We looked for the volume per atom at which CaSe (zinc blende) has a pressure of -0.1 GPa, to within 0.1 GPa, using LDA in the unnamed code. Runs were only possible at 33.045, 35.229, 35.273 and 35.937 Å³.

We started at 35.937 Å³, which gave -2.7 GPa. Because a smaller volume means a higher pressure and the last result was too low, the next setting followed directly: 35.229 Å³. Its run gave -2.1 GPa. Following a straight line through the last two points, the target should be reached near 32.869 Å³. We used 33.045 Å³, the nearest available setting, and obtained 0.0 GPa. That result met the target of -0.1 GPa, and no further runs were made.